At which biaxial strain in the (0001) plane does the mean nearest-neighbour distance of Sb (R-3m) reach 2.916 Å, within 0.002 Å? This is answered with PBEsol calculations in VASP. The available settings are limited to -2, -1, 0, +1 and +2 %.

Run 1 at +1 % yields 2.944 Å. The last result was too high. Given that stretching a crystal usually moves its atoms apart, 0 % is chosen next. It yields 2.933 Å. By a linear estimate the target lies at about -1.5 %. The next run is at the nearest available setting, -2 %: 2.916 Å. The target was 2.916 Å. This result is within tolerance, and the search stops here.